## Volume per atom of K4BrCl3 (Pmmm) as a function of biaxial strain in the (010) plane

For K4BrCl3 (Pmmm), the biaxial strain in the (010) plane that gives a volume per atom of 24.4 Å³ within 0.1 Å³ is determined with LDA, using VASP. Calculations can be carried out at -2.4, -1.2, 0, +1.2 and +2.4 % and at no other settings.

The initial calculation is performed at 0 % and yields 25.2 Å³. Because stretching a crystal usually gives it more volume, and the value so far is too high, the search was moved to -2.4 %. A value of 24.4 Å³ was found. This lies within the tolerance of the target, and the search is stopped here.